For Ti (P6/mmm) I looked for the pressure that gives a lattice parameter c of 2.7710 Å, accepting a deviation of up to 0.0040 Å. The calculations were done with vdW-DF in SIESTA 5.4.2. For this check, calculations are possible at 0, 3, 6 and 12 GPa only, and I cannot add intermediate settings.

Starting point: 0 GPa, with a result of 2.8528 Å.

The value so far is too high. Since pressure usually shortens the lattice parameters, I moved to 3 GPa, which gave 2.8296 Å.

A linear estimate from the last two points puts the target near 10.6 GPa. I ran the closest setting, 12 GPa, and got 2.7716 Å.

This value is acceptable, and I stopped the search.